In this section, 17 crystals of space group P3m1 were searched for one with a minimum optical phonon frequency of 67 cm⁻¹ to within 3 cm⁻¹. The runs were made one after another with PET-OMat-S in UPET. Values of the bulk modulus, known for each candidate from earlier work, are given in the table below.

| candidate | bulk modulus (GPa) |
|---|---|
| Ta3Mo3Si2C4 | 247 |
| MnWSeS | 93 |
| ZrHf2CN2 | 231 |
| Cd3Hg3Te5Se | 34 |
| Zn3Hg5SeS7 | 52 |
| Mg6TeSeS4 | 47 |
| Al2GaSb3 | 48 |
| MoSi3C4 | 205 |
| Zn2Hg2TeS3 | 49 |
| Co3Ni5Si2Ge2 | 197 |
| ScAlAs2 | 57 |
| Zn4Hg2SeS5 | 58 |
| CaAl2SiPb | 46 |
| Zn3Cd2CuO6 | 110 |
| Ti3Cr3Al2C4 | 166 |
| Al3GaB2N6 | 217 |
| Al2BAs2P | 84 |

Earlier results for crystals of space group P3m1 had shown that those with a higher bulk modulus mostly had a higher minimum optical phonon frequency, and this guided the choice. The first crystal calculated was Zn3Hg5SeS7. Its minimum optical phonon frequency came out at 17 cm⁻¹. This was too low, so a crystal with a higher bulk modulus was taken next: Co3Ni5Si2Ge2, whose bulk modulus was 197 GPa. It gave 67 cm⁻¹. This crystal matched the target, and the search was complete after two runs.